At which share of Ti replaced by Nb does the lattice parameter a of Ti4Si3Ge (Pmmm) come to 3.6459 Å? We accept results within 0.0030 Å. The calculations use PET-OMat-S in UPET 0.3.1. Only the following settings are possible for the runs: 0, 6.25, 12.5 and 25 %.

At 12.5 %, the first run gives 3.6175 Å. This is below the target. We cannot yet tell which way to move. A second run at 0 % gives 3.6449 Å. This is within the tolerance of the target, so the search ends.